Bismuth-doped crystals: selection by substitution energy

This report covers a search among 17 bismuth-doped crystals for a substitution energy of 5.266 eV within 0.100 eV. Each candidate is calculated separately with LDA in CP2K.

The candidates and their changes in volume per atom, as obtained in earlier calculations, are listed here.

```
candidate    crystal structure                      defect  change in volume (%)
Si7Sn                     Amm2  Bi-doped, cell of 32 atoms                   0.3
MgSc2Se4              I4_1/amd  Bi-doped, cell of 28 atoms                   2.5
MgSnAsP             I2_12_12_1  Bi-doped, cell of 32 atoms                   1.3
Sb2Te3                    R-3m  Bi-doped, cell of 35 atoms                  -0.4
TiMo3Te5Se3               P3m1  Bi-doped, cell of 36 atoms                   1.3
PbO                     P6_3mc  Bi-doped, cell of 32 atoms                  -0.3
Si7Ge                     P3m1  Bi-doped, cell of 32 atoms                   1.9
MgGeP2                   I-42d  Bi-doped, cell of 32 atoms                   2.9
SiGe               zinc blende  Bi-doped, cell of 32 atoms                   2.2
Si9Ge                      R3m  Bi-doped, cell of 40 atoms                   1.4
GeSb2Te3S                  R3m  Bi-doped, cell of 28 atoms                   0.5
MgO2                      Pa-3  Bi-doped, cell of 48 atoms                   4.0
Sn3TeSe2                 P-3m1  Bi-doped, cell of 24 atoms                  -0.3
TiSn3Se8                 P-3m1  Bi-doped, cell of 36 atoms                   0.7
SiSn2C                   P-4m2  Bi-doped, cell of 32 atoms                   1.3
SiGe2                    I-4m2  Bi-doped, cell of 30 atoms                   2.4
GeSb2Te4                  R-3m  Bi-doped, cell of 28 atoms                   0.7
```

The choice of candidates follows a trend seen earlier for bismuth-doped crystals. Where the change in volume per atom is larger, the substitution energy is mostly higher as well.

Starting with Bi-doped SiSn2C, the calculated substitution energy is 1.284 eV. The result is too low. Bi-doped MgO2, with a larger change in volume per atom (4.0 %), follows and gives 5.335 eV. The value agrees with 5.266 eV within tolerance, which identifies this crystal as the one being searched for.